For Sr2ZrRuO6 (I4/m), the strain along [001] under uniaxial stress giving a volume per atom of 13.43 Å³, to within 0.01 Å³, was sought through a series of calculations with MACE-MPA-0 in MACE. Calculations could be carried out only at -2, -1, 0, +1 and +2 %.

The search began at 0 %, where the calculation gave 13.48 Å³. −1 % was tried next and gave 13.43 Å³. It had been chosen because the value was too high and because stretching a crystal usually gives it more volume. With this value inside the tolerance, the search was complete after two runs.